Target: a formation energy of -0.442 eV/atom, within 0.100 eV/atom. The candidates are 11 crystals that contain titanium. Their formation energy is calculated one by one with PBEsol in VASP 6.6.1.

Each candidate already has a calculated mean nearest-neighbour distance. The values are as follows.

| candidate | structure | mean nearest-neighbour distance (Å) |
|---|---|---|
| TiGe | zinc blende | 2.495 |
| Sr2ZrTiO6 | I4/m | 2.099 |
| LiLaTi2O6 | I-42m | 2.038 |
| TiWN | R3m | 2.079 |
| TiTaMoP3 | P3m1 | 2.465 |
| TiNiPt | Imm2 | 2.612 |
| TiCo6Si3Ge3 | P3m1 | 2.375 |
| ZrHf2TiS8 | P-42m | 2.446 |
| Hf2TiWO8 | Cmm2 | 1.998 |
| TiTa2Nb2N5 | P-6m2 | 2.196 |
| TiTa2Co8W | P3m1 | 2.446 |

Earlier results for crystals that contain titanium show a trend. Those with a larger mean nearest-neighbour distance mostly have a higher formation energy. This guides the choice. The rule applies only to crystals that contain titanium.

1. The search starts with Sr2ZrTiO6. The result is -3.337 eV/atom.
2. This lies below the target. The search moves to a larger mean nearest-neighbour distance. The candidate is TiGe (2.495 Å), and it gives 0.475 eV/atom.
3. A linear estimate from the last two results points to a mean nearest-neighbour distance near 2.400 Å. The closest candidate left is TiCo6Si3Ge3, with 2.375 Å. Its result is -0.509 eV/atom.

This crystal is the one sought. The search ends.